Elastic constant C44 across crystals that contain gallium: search for a target value

We search 12 crystals that contain gallium for an elastic constant C44 of 49 GPa, within 3 GPa, running PET-OMat-S in UPET on a single candidate at each step.

The following table lists the volume per atom for each candidate, taken from earlier calculations.

```
candidate          volume per atom (Å³)
Ga3In4Sb7 (R3m)                  33.773
GaNi2Ru (Heusler)                12.467
AlGa5N6 (R3)                     11.560
La2GaIn (P4/mmm)                 28.964
Hf3Ga2W3 (R32)                   17.725
YGa2 (P6/mmm)                    21.136
AlGaIn4N6 (P3m1)                 14.421
Ga5SbAs4 (R3m)                   25.043
GaFe4S8 (F-43m)                  16.485
Ga2SiS (I-42d)                   22.289
Ga2FeO4 (spinel)                 11.077
Ga4CuIr (I422)                   15.941
```

Earlier results for crystals that contain gallium show that those with a larger volume per atom mostly have a lower elastic constant C44. This guides the choice of the next candidate. We start with Ga3In4Sb7, which gives 18 GPa. This is too low, so the next candidate has a smaller volume per atom: La2GaIn, at 28.964 Å³. It gives 34 GPa. A linear estimate from the last two results points to a volume per atom near 24.456 Å³. The closest remaining candidate is Ga5SbAs4, at 25.043 Å³, and it yields 32 GPa. The result for Ga5SbAs4 increases the distance to the target, against expectation from its volume per atom. The search proceeds with other candidates. To bring the result up toward the target, we choose a smaller volume per atom: YGa2 with 21.136 Å³, giving 56 GPa. The last two results suggest, by a linear estimate, a volume per atom of about 22.276 Å³, so the next candidate is Ga2SiS (22.289 Å³). Its result is 48 GPa. This meets the target of 49 GPa, and the search stops after five runs.